The aim was to find the share of Ga replaced by In at which the lattice parameter c of AlGa2P3 (Imm2) reached 5.740 Å, within 0.010 Å. Calculations with PET-OMAD-S in UPET were used to answer this. The set of settings at which runs could be made was restricted to 0, 25, 50, 75 and 100 %.

Starting at 75 %, the calculated value was 5.659 Å. The value was below the target. Since one run gave no direction, a second run followed at 25 %, giving 5.514 Å. Since the last change went in the wrong direction, the next run was placed at 100 % instead. It gave 5.738 Å. This met the tolerance, and no further runs were needed. In total, three runs were made.